This example shows how to search 16 crystals that contain selenium for a band gap of 3.7 eV, to within 0.1 eV, by calculating the band gap of one candidate at a time with HSE06 in VASP 6.6.1. A separate method, PBEsol, was used to relax the crystal structures before these calculations were run. For every candidate we already know the mean atomic mass, as shown in the following table.

| candidate | mean atomic mass (u) |
|---|---|
| Mg3ZnSe4 (P3m1) | 56.8 |
| TaCrSe4 (Cmmm) | 91.5 |
| Zn5Se2S3 (I-4m2) | 58.1 |
| KLiSe (P4/nmm) | 41.7 |
| Cd4Te3Se (Pm) | 113.9 |
| CuBSe2 (I-42d) | 58.1 |
| Hg6Te5Se (P3m1) | 160.0 |
| Hf3TeSe4S (Cm) | 112.3 |
| Ge2Sb2Te3SeS (Cm) | 98.1 |
| GaAg2BTeSe3 (P1) | 82.6 |
| LiGaSeS (P2/c) | 46.9 |
| ZnCd3SeS3 (P3m1) | 72.2 |
| ZnHgSnSeS3 (P1) | 80.0 |
| La4Cu2AgAuSe8 (P2) | 101.2 |
| MgZnSe2 (P6_3mc) | 61.9 |
| ZnCr4CuSe8 (F-43m) | 69.2 |

In earlier results for crystals that contain selenium, the mean atomic mass and the band gap mostly move in opposite directions, with a higher mean atomic mass going with a smaller band gap. This tells us which candidate to pick.

Our first calculation is for Zn5Se2S3, and it gives 2.9 eV. That falls short of the target, so we choose a candidate with a lower mean atomic mass, namely KLiSe at 41.7 u. The calculation gives 3.7 eV. That falls within the tolerance, so the search among the crystals is complete.